## Finding a crystal with a chosen mean nearest-neighbour distance among crystals of space group Cmmm

Using PBE in VASP 6.6.1, we work through 13 crystals of space group Cmmm, one at a time, in search of a mean nearest-neighbour distance of 2.0910 Å within 0.0300 Å. Each candidate comes with a known mean atomic mass, collected in the table below.

| candidate | mean atomic mass (u) |
|---|---|
| RuSnSe4 | 89.28 |
| MnSnO4 | 39.61 |
| TiMo3 | 83.93 |
| ZrTiGe2 | 71.09 |
| Y3InN4 | 54.70 |
| Ta3VC4 | 80.23 |
| Y2ScTaO7 | 46.88 |
| VWSi2Ge2 | 72.70 |
| Hf3NbN4 | 85.55 |
| Ti3SiO8 | 24.97 |
| S | 32.06 |
| W5Mo | 169.19 |
| Ta3Nb | 158.94 |

Earlier results for crystals of space group Cmmm show that those with a higher mean atomic mass mostly have a larger mean nearest-neighbour distance. This guides the choice of candidates. Our first calculation, for Hf3NbN4, gives a mean nearest-neighbour distance of 2.2376 Å. To bring the result down, we take a crystal with a lower mean atomic mass, namely VWSi2Ge2 at 72.70 u. Its result is 2.6136 Å. Contrary to the rule of thumb, VWSi2Ge2 takes the result further from the target, which shows that the mean atomic mass is not all that counts. We continue with Ti3SiO8, whose mean atomic mass is lower at 24.97 u, because the last result is too high. This yields 1.8736 Å. The last two results, joined by a straight line, point to a mean atomic mass of about 38.99 u. Among the candidates left, MnSnO4 with 39.61 u is nearest, and its result is 1.9439 Å. A straight line through the last two results puts the target at a mean atomic mass of about 70.24 u. Of the remaining candidates, ZrTiGe2 comes closest, with 71.09 u, and gives 2.6703 Å. Drawing a straight line through the two latest results, we expect the target at a mean atomic mass of about 45.98 u. We take Y2ScTaO7, at 46.88 u the closest left, and obtain 2.0991 Å. With this value within the tolerance, the search has found its crystal after six runs.